Using PET-MAD-S 1.6 in UPET 0.3.1, we look for the thickness of a film with (110) faces that brings the surface energy of BaTe (rock salt) to 0.565 J/m², within 0.005 J/m². The answer has to come from a fixed set of settings, because runs are possible only at 4.9, 9.8, 14.7 and 19.7 Å.

A first calculation at 14.7 Å gives 0.582 J/m². The value lies above the target. A single run gives no direction, so we add a second run at 9.8 Å, which gives 0.565 J/m². That value lies close enough to the target, 0.565 J/m², and we stop after two runs.